# Matching a wanted minimum direct gap within crystals that contain silicon

Target: a minimum direct gap of 5.70 eV within 0.10 eV, among 13 crystals that contain silicon. Each candidate is calculated in turn with RPBE in Quantum ESPRESSO. The structures used here are those relaxed with PBE. Already known for all candidates is the mean atomic mass:

| candidate | mean atomic mass (u) |
|---|---|
| SiO2 (P4_12_12) | 20.03 |
| ZrSi3O8 (C2/m) | 25.29 |
| ZrSiO4 (R-3m) | 30.55 |
| HfSi3O8 (C2/m) | 32.56 |
| Si3N4 (I-43d) | 20.04 |
| Zr2HfSiO8 (Cmm2) | 43.08 |
| Zr2TiSiO8 (Cmm2) | 32.20 |
| SiO2 (rutile) | 20.03 |
| SnSiO4 (F-43m) | 35.13 |
| Si3Ge3N8 (R3) | 29.59 |
| ZrHfTiSiO8 (I-4m2) | 39.47 |
| HfSiO4 (R-3m) | 45.10 |
| SiO2 (P6_222) | 20.03 |

The choice is guided by earlier results for crystals that contain silicon: where the mean atomic mass is higher, the minimum direct gap is mostly smaller.

1. The first candidate is ZrSi3O8, with a minimum direct gap of 3.11 eV.
2. The result is too low, so SiO2 (P4_12_12) follows, with a lower mean atomic mass of 20.03 u. It yields 5.73 eV.

The result is within the tolerance, and this crystal is the one sought.